## Search among crystals that contain silicon for a target formation energy

Which of 11 crystals that contain silicon has a formation energy of -2.855 eV/atom, within 0.100 eV/atom? We calculate the formation energy for one candidate at a time, with SevenNet-0 in SevenNet.

The mean nearest-neighbour distance of each candidate is known from earlier calculations:

| candidate | mean nearest-neighbour distance (Å) |
|---|---|
| WMoSi4 (C2/m) | 2.61 |
| HfCdSi2O7 (C2) | 1.73 |
| Zn4SiGeO8 (P3m1) | 1.83 |
| Si9Ge (I-4) | 2.37 |
| PdPt3SiGe3 (Pm) | 2.50 |
| SiGeN2O (P1) | 1.71 |
| Pt2Si3 (P6_3/mmc) | 2.48 |
| Co2Ni2SiGe (P3m1) | 2.35 |
| MgAg2SiS4 (I-4) | 2.30 |
| TiSi3O8 (P3m1) | 1.64 |
| VRuSi4 (P4/mmm) | 2.49 |

Among crystals that contain silicon, a larger mean nearest-neighbour distance has mostly gone with a higher formation energy in earlier results, and the choice follows this.

Co2Ni2SiGe comes first and gives -0.363 eV/atom.

Above target. The next candidate, TiSi3O8, has a smaller mean nearest-neighbour distance of 1.64 Å and gives -2.876 eV/atom.

The target of -2.855 eV/atom is met, and the search ends with this crystal.